The task is to find the biaxial strain in its plane at which C (single layer) has a work function of 4.518 eV, within 0.020 eV. Calculations with TPSS, run in VASP, provide the answer. The available runs cover 0, +1.2, +2.4 and +4.8 % and nothing in between.

A first run at 0 % returns 4.141 eV. The search began at one boundary of the settings, where the value proved too low. Moving to the only side left, it tries +2.4 % and finds 4.342 eV. The last two results, joined by a straight line, suggest about +4.5 %. At +4.8 %, the nearest setting on offer, the value is 4.526 eV. This lies close enough to the target to end the search.